Lattice parameter c of Hf2Nb2VC5 (R3m) as a function of pressure

A target lattice parameter c of 38.43 Å, with a tolerance of 0.01 Å, is set for Hf2Nb2VC5 (R3m). The required pressure is located by calculations with PET-MAD-S 1.6 in UPET. No settings other than 0, 1.5, 3 and 4.5 GPa can be used for runs.

The initial calculation is performed at 0 GPa and yields 38.59 Å.

Because pressure usually shortens the lattice parameters, and the value so far is too high, the search was moved to 1.5 GPa. A value of 38.51 Å was found.

A straight line through the last two runs reaches the target at about 3.0 GPa. The nearest available setting, 3 GPa, gives 38.43 Å.

The tolerance is met, and the search is concluded after three runs.